Calculations with PET-OMat-S+D3(BJ), carried out in UPET 0.3.1, are used to find the biaxial strain in the (110) plane at which Ti2CO2 (I-4m2) has a density of 3.899 g/cm³, to within 0.010 g/cm³. At settings other than -2.4, -1.2, 0, +1.2 and +2.4 %, no runs could be done.

A first run is made at 0 %. It gives 3.832 g/cm³.

It is known that stretching a crystal usually lowers its density. With the current value too low, the search therefore moves to -2.4 %, where the result is 3.953 g/cm³.

Drawing a straight line through the two most recent results gives an estimate of about -1.3 %. At the nearest available setting, -1.2 %, the value is 3.893 g/cm³.

Since this value satisfies the tolerance, the search terminates after three runs.